Selecting from crystals of space group Im-3m by volume per atom

Which of 9 crystals of space group Im-3m has a volume per atom of 17.37 Å³, within 0.40 Å³? The volume per atom is calculated with PET-OMat-S in UPET, one candidate at a time. The table below lists the mean atomic mass of each candidate, which is already known.

```
candidate,mean atomic mass (u)
In7Pd3,112.30
Mn3Zn4Cu,61.23
TiAl3Co4,45.57
Fe5W3,103.84
AgSe3,86.20
Y3ScHg4,139.25
La3YAl4O12,40.28
Al3Ni4Ge,48.54
Mn3Co5,57.43
```

The choice is guided by earlier results for crystals of space group Im-3m: where the mean atomic mass is higher, the volume per atom is mostly larger too. First up: La3YAl4O12, with a volume per atom of 10.85 Å³. That is too low, so a crystal with a higher mean atomic mass is next: Fe5W3, whose mean atomic mass is 103.84 u. It gives 13.04 Å³. Below target, so the search moves to a higher mean atomic mass: Y3ScHg4 at 139.25 u gives 24.92 Å³. From the last two results, a straight line points to a mean atomic mass near 116.75 u. Running In7Pd3, at 112.30 u, gives 22.28 Å³. No untried candidate has a mean atomic mass between 103.84 u and 112.30 u, which is where the results so far and the search rule place the wanted crystal. The search therefore stops here. Of all results, the one for Fe5W3 came closest, with 13.04 Å³.